Calculations with PBEsol in GPAW 26.7.0 were used to find which of 9 crystals of space group I-4m2 has a Fermi velocity of 2.45 ×10⁵ m/s, within 0.40 ×10⁵ m/s. We calculated one candidate at a time. The table below lists the volume per atom of each candidate, taken from earlier calculations.

| candidate | volume per atom (Å³) |
|---|---|
| CoNiCuRu | 11.302 |
| CoNi2Cu | 10.674 |
| TiAl2Ag | 15.987 |
| RbMnTe2 | 32.846 |
| SiPb | 23.325 |
| InSb | 26.448 |
| AlSb | 22.605 |
| GaSb | 22.767 |
| MgCdGe | 22.154 |

In earlier results for crystals of space group I-4m2, crystals whose volume per atom is larger mostly have a higher Fermi velocity. We rely on this trend when selecting candidates.

For the first candidate, SiPb, the Fermi velocity came out as 12.24 ×10⁵ m/s.

The value was too high. The next candidate, CoNi2Cu, has a smaller volume per atom of 10.674 Å³, and it gave 2.59 ×10⁵ m/s.

It is therefore the crystal that was looked for. The search required two runs.